For AlNi3C (Pm-3m), the biaxial strain in the (001) plane is sought at which the density equals 7.10 g/cm³ within 0.01 g/cm³. The search uses PBEsol as implemented in VASP 6.6.1. The set of permitted settings is limited to -2.25, -1.5, -0.75 and 0 %, and any run must use one of these.

Run one is made at 0 % and gives 6.88 g/cm³. The value so far is too low. Since stretching a crystal usually lowers its density, the next setting lies on the side this indicates, and −0.75 % gives 6.96 g/cm³. A straight line through the last two runs reaches the target at about −2.06 %. The nearest available setting is −2.25 %, which gives 7.10 g/cm³. The result is within tolerance, which concludes the search.

All runs discussed in this section are collected in the table below, in chronological order.

| strain (%) | density (g/cm³) |
|---|---|
| 0 | 6.88 |
| −0.75 | 6.96 |
| −2.25 | 7.10 |